## Setting the strain normal to the plane of WMo7 (P2/m) by adjustment of the biaxial strain in the (100) plane

Calculations with VASP, using LDA, are employed to determine the biaxial strain in the (100) plane at which the strain normal to the plane of WMo7 (P2/m) equals 2.64 % to within 0.20 %. Calculations are, however, available only at -2.4, -1.2, +1.2 and +2.4 %, so the answer must be drawn from these settings alone.

The first run, at +1.2 %, gives −1.20 %.

−2.4 % is the setting taken next. The reasoning is straightforward: the value is at present too low, and a crystal that is stretched in a plane usually gets thinner across it. At −2.4 % the calculation gives 2.68 %.

This falls within the tolerance, and the search concludes after two runs.